The question here is which biaxial strain in the (110) plane brings the maximum zone-centre phonon frequency without LO shift of Ti2N (rutile) to 743.4 cm⁻¹ within 4.0 cm⁻¹, and we address it with PBEsol in the unnamed code. Because the runs could be performed only at -3, -2, -1 and 0 %, the search for the wanted value is restricted to these settings.

We begin at 0 %, which yields 657.7 cm⁻¹. With the first run at a limit of the range and its value too low, the search could move in one direction only. It turned next to -1 %, and the result was 681.2 cm⁻¹. Drawing a straight line through the last two results places the target near -3.6 %. The run at -3 %, the nearest possible setting, gives 742.4 cm⁻¹. The value is therefore acceptable, and the search concludes after three runs in total.

The following table summarizes each of the runs described above, listed in the order they were made.

| strain (%) | max. phonon at Γ, no LO shift (cm⁻¹) |
|---|---|
| 0 | 657.7 |
| -1 | 681.2 |
| -3 | 742.4 |